Finding the right share of Se replaced by Te for a chosen lattice parameter a in ZrHfSe2S2 (single layer)

At which share of Se replaced by Te does the lattice parameter a of ZrHfSe2S2 (single layer) reach 3.7865 Å, to within 0.0030 Å? Calculations with SevenNet-0 in SevenNet can answer that. The calculations can only be run at a fixed set of settings: 0, 25, 50, 75 and 100 %.

A first calculation is made at 25 %. It returns 3.7470 Å.

Since the result falls short and one run cannot tell the direction, another run at 0 % is made. The result is 3.7348 Å.

That move led away from the target. Turning around, a run at 50 % yields 3.7551 Å.

That was a move in the right direction, only too short. A run further on, at 75 %, yields 3.7748 Å.

The last two points, joined by a straight line, suggest about 90 %. Taking the nearest setting, 100 %, the result is 3.7859 Å.

That meets the target within the tolerance, so no further runs are needed.